I looked among 10 crystals that contain oxygen for a band gap of 2.26 eV, within 0.08 eV. The band gap was calculated for one candidate after another, with r2SCAN+D4 in the unnamed code. Earlier calculations give the formation energy of all candidates, as listed below.

| candidate | structure | formation energy (eV/atom) |
|---|---|---|
| NaAlO2 | R-3m | −2.8226 |
| Bi2SBr2O | P-4m2 | −0.8515 |
| InGaZnO4 | Imma | −1.8967 |
| CsTe2O6 | R-3m | −1.3330 |
| Zn2AlAgO4 | I-42m | −1.8482 |
| Zn2AlAgS3O | Cm | −1.1668 |
| GaAgO2 | P3m1 | −1.1125 |
| LaCuO2 | R-3m | −2.5125 |
| KNa2AgO2 | I4mm | −1.1126 |
| Bi8TeSe3O8 | C2/m | −1.0651 |

I relied on a trend seen in earlier results for crystals that contain oxygen: where the formation energy is higher, the band gap mostly falls.

A first run for NaAlO2 gives 5.99 eV.

The result lies above the target, so the next candidate was CsTe2O6, with a higher formation energy of −1.3330 eV/atom. Its result is 1.00 eV.

A straight line through the last two results puts the target at a formation energy of about −1.7091 eV/atom. Of the remaining candidates, Zn2AlAgO4 comes nearest, at −1.8482 eV/atom. It gives 0.78 eV.

Against the rule of thumb, Zn2AlAgO4 took the result further from the target. The formation energy alone does not decide the outcome, and the search goes on. Since the result is too low, the next candidate has a lower formation energy. I chose LaCuO2 (−2.5125 eV/atom), which gives 2.74 eV.

Too high, so I looked for a higher formation energy and took InGaZnO4 (−1.8967 eV/atom). The result is 2.33 eV.

So this is the crystal that the search was meant to find, reached after five runs.